The aim is to identify one of 12 crystals of three elements with an elastic constant C12 of 187.1 GPa, accurate to 7.0 GPa, and SevenNet-l3i5 calculations in SevenNet are carried out candidate by candidate.

The volume per atom of each candidate is known from earlier calculations and is listed in the following table.

```
candidate,volume per atom (Å³)
Cs3HoBr6 (Fm-3m),47.67
VFe3N (Pm-3m),10.16
MnNi9Pt2 (P-3m1),11.75
Mg3SiO5 (P4/nmm),10.76
Na3AsS4 (P-43m),41.84
Sr2Cd5Ni5 (P-6m2),20.03
ZnCuAs (half-Heusler),17.18
MgRuN2 (R3m),12.70
FeCoNi2 (F-43m),10.97
TaAlN2 (P-3m1),9.76
LaAl2Ga2 (P-3m1),23.21
NaLiSe2 (P6_3/mmc),22.84
```

Earlier results for crystals of three elements point to a common trend: where the volume per atom is larger, the elastic constant C12 is mostly lower. This relation guided the choice of candidates.

The first calculation, for Cs3HoBr6, returns 3.6 GPa. As the result falls short of the target, the search turns to a crystal with a smaller volume per atom, namely MgRuN2 (12.70 Å³), and obtains 153.7 GPa. Too low a result leads next to TaAlN2, whose volume per atom of 9.76 Å³ is smaller, and the calculation gives 191.4 GPa. The crystal thus satisfies the requirement, and the search concluded after three runs.